**Biaxial strain in the (100) plane needed for a chosen volume per atom in SiGe (Imm2)**

At which biaxial strain in the (100) plane does the volume per atom of SiGe (Imm2) reach 20.83 Å³, within 0.05 Å³? Calculations with PBEsol in GPAW 26.7.0 are used to find out. The available settings are limited to -2.25, -1.5, -0.75 and 0 %.

At -2.25 %, the first result is 20.74 Å³. -1.5 % comes next, because the value is too low and stretching a crystal usually gives it more volume. This run gives 20.97 Å³. The target of 20.83 Å³ lies between what -2.25 % and -1.5 % give, and those two are neighbours, so no setting remains to try. Neither result is within tolerance. The best available is -2.25 % with 20.74 Å³, and linear interpolation suggests about -1.96 %.